Locating the thickness of a film with (110) faces at which LiAlH4 (P-43m) reaches a target electron affinity

Calculations with HSE06 in VASP determine at which thickness of a film with (110) faces the electron affinity of LiAlH4 (P-43m) comes to 2.99 eV within 0.02 eV. The geometries stem from an earlier relaxation at the PBEsol level. The available settings are limited to 5.7, 8.5, 11.3 and 14.2 Å.

At 11.3 Å, the first calculation yields 2.95 eV. The value falls short of the target. To find the direction, we run a second calculation at 5.7 Å, which gives 2.12 eV. The last step went the wrong way, so we move to 14.2 Å, on the other side. This gives 2.99 eV. This value is within the tolerance, which ends the search.